Among 12 films that contain sulfur, one was sought whose ionisation energy came to 5.254 eV, to within 0.060 eV. The candidates were calculated one by one with r2SCAN, using VASP 6.6.1.

Values of the mean nearest-neighbour distance, known for each candidate from earlier work, are given in the table below.

<table>
<tr><th>candidate</th><th>crystal structure</th><th>film</th><th>mean nearest-neighbour distance (Å)</th></tr>
<tr><td>CsGaS2(001)</td><td>C2/c</td><td>5.5 Å</td><td>2.5115</td></tr>
<tr><td>HgS(110)</td><td>zinc blende</td><td>16.7 Å</td><td>2.5034</td></tr>
<tr><td>Li2S(11-20)</td><td>P6_3/mmc</td><td>9.7 Å</td><td>2.2993</td></tr>
<tr><td>CuAgS(010)</td><td>Pnma</td><td>7.9 Å</td><td>2.2679</td></tr>
<tr><td>ZrSiS(100)</td><td>P4/nmm</td><td>7.0 Å</td><td>2.5225</td></tr>
<tr><td>Zn3SO2(110)</td><td>Cmc2_1</td><td>15.3 Å</td><td>2.0153</td></tr>
<tr><td>SrS(110)</td><td>rock salt</td><td>8.5 Å</td><td>2.8936</td></tr>
<tr><td>TlS(101)</td><td>I4/mcm</td><td>5.1 Å</td><td>2.6923</td></tr>
<tr><td>ZnS(10-10)</td><td>P6_3mc</td><td>7.7 Å</td><td>2.2165</td></tr>
<tr><td>PbS(110)</td><td>rock salt</td><td>12.5 Å</td><td>2.7599</td></tr>
<tr><td>Ag3PS4(100)</td><td>Pmn2_1</td><td>3.8 Å</td><td>2.1711</td></tr>
<tr><td>Cd2SeS(100)</td><td>Pmn2_1</td><td>8.4 Å</td><td>2.5253</td></tr>
</table>

In choosing among the candidates, use was made of earlier results for films that contain sulfur: those with a larger mean nearest-neighbour distance had mostly shown a lower ionisation energy.

1. Starting with Ag3PS4(100), the calculation gave 5.436 eV.
2. The result exceeded the target, and a candidate with a larger mean nearest-neighbour distance was chosen, ZnS(10-10) at 2.2165 Å. This gave 5.301 eV.

This result met the target of 5.254 eV within the tolerance, so the crystal sought had been identified after two runs.